Target: a Young's modulus of 64.77 GPa for In2SbP (Cm), within 0.80 GPa. Setting to vary: share of In replaced by Al. Each value is calculated with PET-MAD-S 1.6 in UPET. The available settings are 0, 25, 50 and 75 %. No other values can be run.

Starting at 25 % gives 68.86 GPa. Too high. With one point the direction is unclear. A second run at 75 % gives 81.62 GPa. From the last two runs, a linear estimate gives about 9 %. The closest setting we can use is 0 %. This gives 64.68 GPa. Close enough. The search stops after three runs.